Which strain along [110] under uniaxial stress gives SiC (zinc blende) a lattice thermal conductivity at 300 K of 489 W/(m K), within 4 W/(m K)? Calculations with PBEsol, carried out in GPAW, settle this. The accessible settings are limited to -2.4, -1.2, 0, +1.2 and +2.4 %.

The search begins at 0 %, which yields 470 W/(m K). Since the value is too low and one run gives no trend, a further run follows at -2.4 %. It gives 491 W/(m K). This result is within the tolerance. No further run is needed.